Which of these 8 crystals that contain indium has a band gap of 1.041 eV, give or take 0.060 eV? We go through them one by one, computing the band gap with r2SCAN in GPAW. The starting point is a set of structures relaxed with PBEsol, a different method from the one behind these results. We already know the mean atomic mass of all the candidates:

```
candidate         structure  mean atomic mass (u)
YInN2                 P-4m2                  57.9
GaInP2                   Pm                  61.6
LiIn              CsCl type                  60.9
GaIn3Sb2As2            Pmm2                 100.9
Al2Ga9InN12              Cm                  40.2
InAuBi         half-Heusler                 173.6
CsKInAgCl6           P4/nmm                  60.7
Mn2AlInCd2Cu2          P4mm                  75.4
```

What guides the choice is a trend in earlier results for crystals that contain indium: where the mean atomic mass is higher, the band gap is mostly smaller.

The first calculation is for LiIn, and the result is 0.000 eV.

The value is too low. The next choice is therefore Al2Ga9InN12, which has a lower mean atomic mass of 40.2 u, and its result is 2.572 eV.

Following a straight line through the last two results lands at a mean atomic mass near 52.5 u. YInN2, at 57.9 u, is the nearest remaining match, and it gives 0.921 eV.

So here is where the search ends up. Going by the results so far and the rule we used to steer it, the crystal we want should have its mean atomic mass somewhere between 40.2 u and 57.9 u, but none of the untried candidates falls in that window. After three runs, the closest we got was the value of YInN2, at 0.921 eV.